A target density among crystals of space group R3m that contain tin

Out of 9 crystals of space group R3m that contain tin, one with a density of 10.0 g/cm³ is sought, within 0.2 g/cm³. Each candidate is calculated in turn with PET-OMat-S in UPET 0.3.1.

For each candidate, the mean atomic mass is already available:

```
candidate  mean atomic mass (u)
Zn2Sn2C3                  57.74
AgSnTeSe                 108.29
CuSnTeSe                  97.21
AuSnTeSe                 130.56
Si2Ge2Sn                  64.03
Cu3Pd3Sn2                 93.41
GeSn2N4                   52.30
GeSnC12                   23.96
Ni3PtSn4                 105.75
```

Among crystals of space group R3m that contain tin, a higher mean atomic mass mostly goes with a higher density, according to earlier results. The search uses this as a guide.

The search starts with GeSn2N4, which gives 6.9 g/cm³.

The result is below the target. A crystal with a higher mean atomic mass is next, Ni3PtSn4 at 105.75 u, and it gives 9.8 g/cm³.

This crystal is the one that was looked for, and the search ends after two runs.